We search 11 films that contain selenium for an ionisation energy of 5.63 eV, within 0.06 eV, running LDA in SIESTA on a single candidate at each step. The crystal structures come from a prior relaxation with PBEsol.

For each candidate, earlier calculations supply the band gap, shown in the table that follows.

| candidate | crystal structure | film | band gap (eV) |
|---|---|---|---|
| Zn4TeSe2S(11-20) | P3m1 | 8.0 Å | 2.2 |
| TeSe5(100) | C2 | 15.8 Å | 0.3 |
| GeSnSeS(11-20) | R3m | 4.0 Å | 1.0 |
| MgSe(10-10) | wurtzite | 3.7 Å | 3.2 |
| BaTiAg2Se4(001) | I222 | 8.4 Å | 1.1 |
| GeSnTeSe(11-20) | R3m | 4.2 Å | 0.8 |
| Mg4TeSe3(010) | Cm | 10.8 Å | 2.6 |
| Zn5Se2S3(11-20) | R3m | 3.9 Å | 3.3 |
| Rb2CaHfSe4(010) | C2/m | 8.1 Å | 2.1 |
| InTlSe2(101) | I4/mcm | 5.2 Å | 1.4 |
| ZnCd3Se2S2(010) | Cm | 8.3 Å | 1.9 |

For films that contain selenium, earlier results indicate that the band gap and the ionisation energy mostly rise together. The search therefore picks candidates by their band gap. We start with ZnCd3Se2S2(010), which gives 6.10 eV. Since the value is too high, the next choice is BaTiAg2Se4(001), with a smaller band gap of 1.1 eV. The calculation returns 5.61 eV. This meets the target of 5.63 eV, and the search stops after two runs.